The question here is which of 9 crystals of space group R3 has a longitudinal speed of sound of 6.17 km/s, within 0.10 km/s. The longitudinal speed of sound was calculated with PBEsol in the unnamed code, for one candidate at a time.

For each candidate, the mean nearest-neighbour distance is already known from earlier calculations, as listed below.

\begin{tabular}{lr}
\hline
candidate & mean nearest-neighbour distance (Å) \\
\hline
TaWMoP3 & 2.4590 \\
AlGaIn2Se6 & 2.5841 \\
TaNbAg2O6 & 2.0166 \\
TaWMoN3 & 2.1794 \\
TaWMoAs3 & 2.5535 \\
LiTa2AgO6 & 1.9924 \\
Al2GaInS6 & 2.4009 \\
ScAlGa2O6 & 1.9205 \\
ScAl2InO6 & 1.9235 \\
\hline
\end{tabular}

In earlier results for crystals of space group R3, the mean nearest-neighbour distance and the longitudinal speed of sound mostly move in opposite directions, so that a larger mean nearest-neighbour distance goes with a lower longitudinal speed of sound. We use this to pick candidates.

1. Starting with TaWMoAs3, we obtain a longitudinal speed of sound of 5.49 km/s.
2. Since the result is too low, we moved to a smaller mean nearest-neighbour distance and calculated Al2GaInS6 (2.4009 Å), obtaining 6.21 km/s.

With this result, the crystal is identified after two runs.